## Finding the biaxial strain in the (100) plane at which Al2In4SbAs5 (Cm) has a desired density

Calculations with PBEsol in GPAW were used to locate the biaxial strain in the (100) plane at which the density of Al2In4SbAs5 (Cm) came to 5.275 g/cm³, within 0.010 g/cm³. Only the settings -2, -1, 0, +1 and +2 % were available for the calculations.

We started at 0 % and obtained 5.140 g/cm³.

It is known that stretching a crystal usually lowers its density. As the current value was too low, -2 % was tried next and yielded 5.272 g/cm³. With this value within the tolerance, the search ended.